Which of the crystals that contain ruthenium reaches a target density of states near the Fermi level

Among 15 crystals that contain ruthenium, we look for a density of states near the Fermi level of 1.1 states/eV per atom within 0.1 states/eV per atom, computing each candidate with optB88-vdW in CP2K 2026.2.

The mean atomic mass is already known for every candidate. The table lists it:

```
candidate   structure  mean atomic mass (u)
SrRuN2         P4/nmm                 54.18
RuMo            P-3m1                 98.51
ZrNb2RuSi4         Pm                 61.31
PdRuGe2        Pmc2_1                 88.19
Al2Ru            Cmcm                 51.68
Ta2RuN3           P-6                 84.17
CuRu          WC type                 82.31
CoIrRuW          Pmmm                134.02
NbRu        CsCl type                 96.99
LaCd2Ru2B      P4/mmm                 96.11
RuWC              R3m                 98.97
RuSi        CsCl type                 64.58
PtRu          WC type                148.07
Al3Ru2          P-3m1                 56.62
RuB2             Pmmn                 40.90
```

Earlier results for crystals that contain ruthenium show that those with a higher mean atomic mass mostly have a higher density of states near the Fermi level. This guides the choice of the next candidate.

We start with NbRu. The calculation gives 1.6 states/eV per atom.

Since the result is too high, we go to a lower mean atomic mass: RuSi, at 64.58 u, gives 0.1 states/eV per atom.

A linear estimate from the last two results places the target near a mean atomic mass of 86.19 u. We take PdRuGe2, the closest remaining candidate at 88.19 u, and obtain 0.2 states/eV per atom.

Since the result is too low, we go to a higher mean atomic mass: LaCd2Ru2B, at 96.11 u, gives 0.7 states/eV per atom.

After four runs, we stop the search. Judging from the results and the rule that guides the search, the wanted crystal has a mean atomic mass between 96.11 u and 96.99 u. No remaining candidate has a mean atomic mass in this interval. Of the computed crystals, LaCd2Ru2B comes closest, with 0.7 states/eV per atom.